We seek the pressure at which the lattice parameter c of LiNbO3 (R-3c) reaches 13.53 Å within 0.02 Å, using calculations with PBEsol in VASP 6.6.1. Computations were restricted to 0, 4, 8 and 16 GPa.

The calculation at 0 GPa comes first and gives 13.64 Å.

Because pressure usually shortens the lattice parameters, a value that is too high calls for 4 GPa. This gives 13.53 Å. The result matches the target of 13.53 Å within tolerance, and no further runs are needed.